## Adjusting strain along [010] under uniaxial stress to reach a target uniaxial stress in InPO4 (Pnma)

Goal: find the strain along [010] under uniaxial stress at which the uniaxial stress of InPO4 (Pnma) equals 1.77 GPa to within 0.30 GPa. Method: r2SCAN calculations in VASP. For this question, the set of allowed settings is fixed: -2.4, -1.2, +1.2 and +2.4 %.

Starting at +2.4 %, the calculation gives 3.25 GPa. The next run uses -1.2 % and gives -1.67 GPa. This choice follows from two facts: the value so far is too high, and more stretching needs more tensile stress. The linear estimate from the last two runs is about +1.3 %. At +1.2 %, the nearest available setting, the result is 1.64 GPa. The result meets the target of 1.77 GPa within the tolerance. The search stops here.

All runs from this section are collected in the following table, in the order they were carried out.

```
strain (%)  uniaxial stress (GPa)
2.4                          3.25
-1.2                        -1.67
1.2                          1.64
```